The question addressed here is at which strain along [001] under uniaxial stress the volume per atom of AlIn2SbAs2 (Imm2) comes to 28.954 Å³ within 0.020 Å³. Calculations with PBE+D3 in GPAW provide the answer. Calculations are available only at the settings -2, -1, 0, +1 and +2 %.

At 0 %, the initial run gives 28.857 Å³. Physical reasoning fixes the next step. The present value is too low, and stretching a crystal usually gives it more volume, so the search continues with +2 %, giving 29.045 Å³.

The last two runs, joined by a straight line, point to roughly +1.0 %. At +1 %, the closest setting that can be used, the result is 28.952 Å³. With the result inside the tolerance, the search is complete after three runs.